# Screening crystals with the rock-salt structure that contain sulfur by longitudinal speed of sound

Which of these 10 crystals with the rock-salt structure that contain sulfur has a longitudinal speed of sound of 5.842 km/s, to within 0.070 km/s? We find out by calculating candidates one after another with r2SCAN in GPAW 26.7.0. The mean atomic mass of each candidate is already known and is listed below.

| candidate | mean atomic mass (u) |
|---|---|
| ZnS | 48.7 |
| ScS | 38.5 |
| PbS | 119.6 |
| SrS | 59.8 |
| SnS | 75.4 |
| PtS | 113.6 |
| YS | 60.5 |
| GeS | 52.3 |
| LaS | 85.5 |
| BaS | 84.7 |

Among crystals with the rock-salt structure that contain sulfur, those with a higher mean atomic mass mostly have a lower longitudinal speed of sound, judging by earlier results. That shapes which candidate we try.

1. Starting with SnS, we get a longitudinal speed of sound of 4.502 km/s.
2. Below target, so on to ScS, where the mean atomic mass is lower (38.5 u). It gives 7.147 km/s.
3. A straight line through the last two results puts the target at a mean atomic mass of about 56.7 u. Of the crystals left, SrS comes nearest, at 59.8 u, and it gives 5.264 km/s.
4. Linear estimate from the last two results: a mean atomic mass of about 53.3 u. Among the candidates left, GeS is closest (52.3 u) and gives 5.627 km/s.
5. The straight line through the two most recent results hits the target at about 47.9 u in mean atomic mass. Nearest remaining is ZnS, at 48.7 u, giving 5.804 km/s.

That matches the target of 5.842 km/s, and the search ends with this crystal.